Looking for a bulk modulus of 50.03 GPa within 4.00 GPa among 10 crystals that contain strontium, calculating one candidate at a time with MACE-MPA-0 in MACE. For a start, here is the volume per atom of each candidate from earlier calculations.

| candidate | volume per atom (Å³) |
|---|---|
| SrGeS3 (R32) | 24.2 |
| SrCaHf2O6 (Pmm2) | 14.1 |
| BaSrHf6O12 (R3m) | 13.5 |
| Sr2Hf3PbO9 (P4/mmm) | 14.3 |
| Sr5Sb3O12 (P-1) | 14.8 |
| BaSr2O3 (Cmcm) | 19.0 |
| BaSrNb2O6 (P4/mmm) | 13.9 |
| BaSrSb4O12 (P2/m) | 15.7 |
| Sr3HfSn2O9 (P4/mmm) | 14.0 |
| Sr2ZnTeO6 (Fm-3m) | 13.2 |

For crystals that contain strontium, past results show volume per atom and bulk modulus mostly moving in opposite directions: a larger volume per atom, a lower bulk modulus. That steers the search.

1. Run 1 is BaSrSb4O12, and the bulk modulus comes out as 85.27 GPa.
2. Since the value exceeds the target, the next candidate is BaSr2O3, whose volume per atom is larger at 19.0 Å³. Its result is 70.14 GPa.
3. Linear estimate: a volume per atom of about 23.4 Å³. The nearest remaining candidate is SrGeS3 at 24.2 Å³, which gives 52.41 GPa.

That settles it: this is the crystal we were looking for.